## AlGa3O6 (Cm): share of Ga replaced by In required for a given mean nearest-neighbour distance

At which share of Ga replaced by In does the mean nearest-neighbour distance of AlGa3O6 (Cm) come to 1.93 Å, within 0.01 Å? This is determined by calculations with r2SCAN+D4 in the unnamed plane-wave code. The search is confined to 0, 33.3, 66.7 and 100 %, since runs are possible at these settings only.

Starting at 33.3 %, the result is 1.87 Å.

The value falls short of the target. To establish which way to go, a run at 0 % follows. It gives 1.85 Å.

Since the last step increased the deviation, the search switches to 66.7 %, which yields 1.94 Å.

This is within tolerance of the target, and the search ends.